The aim was to find, among 10 crystals of space group R-3m that contain oxygen, a crystal whose transverse speed of sound is 3.781 km/s to within 0.060 km/s. Each candidate was calculated separately using SevenNet-0 in SevenNet. Each candidate's mean atomic mass, which was available beforehand, is given below.

| candidate | mean atomic mass (u) |
|---|---|
| Zr3NbO8 | 41 |
| AlInCu2O4 | 42 |
| AlCuO2 | 31 |
| Zr2CO | 53 |
| Zr3GeO8 | 40 |
| Cu3AgO2 | 55 |
| Mg4ZnO5 | 24 |
| CaZr4O8 | 41 |
| Cs2Ga2SO3 | 61 |
| ZnCd4O5 | 60 |

For crystals of space group R-3m that contain oxygen, previous results indicate that the mean atomic mass and the transverse speed of sound tend to move in opposite directions: where the mean atomic mass is higher, the transverse speed of sound is mostly lower. This informs the order of candidates.

Starting with Mg4ZnO5, the result is 4.421 km/s.

That is too high, so the next candidate should have a higher mean atomic mass: AlCuO2, at 31 u. It gave 3.759 km/s.

This crystal is accordingly the one that was being looked for, and no further candidates need to be examined.